Target: a uniaxial stress of -4.157 GPa within 0.400 GPa for YIr2Si2 (P4/nmm). Variable: strain along [001] under uniaxial stress. Calculations: PET-OMat-S, UPET 0.3.1. The admissible settings are -2.4, -1.2, +1.2 and +2.4 %, and no others.

Run 1 (+2.4 %): 3.989 GPa. The value is too high. Given that more stretching needs more tensile stress, the appropriate next setting is -1.2 %. The run with -1.2 % gives -2.067 GPa. A straight line through the last two runs reaches the target at about -2.4 %. The nearest available setting is -2.4 %, which gives -4.173 GPa. The target is -4.157 GPa, and this result is within the tolerance. Total: three runs.